This section finds the share of Zn replaced by Cd at which ZnO (rock salt) has a lattice parameter a of 4.6447 Å, within 0.0200 Å. The runs use LDA in Quantum ESPRESSO 7.5. Runs are available only at 0, 25, 50, 75 and 100 %.

The first run, at 25 %, gives 4.3562 Å.

This lies below the target. To find the direction, a second run is made at 0 %. The result is 4.2157 Å.

A linear estimate from the last two runs puts the target near 76 %. The closest available setting is 75 %, which gives 4.5661 Å.

A straight line through the last two points crosses the target at about 92 %. The run at 100 %, the nearest setting, gives 4.6488 Å.

This meets the target of 4.6447 Å within the tolerance. The search is complete.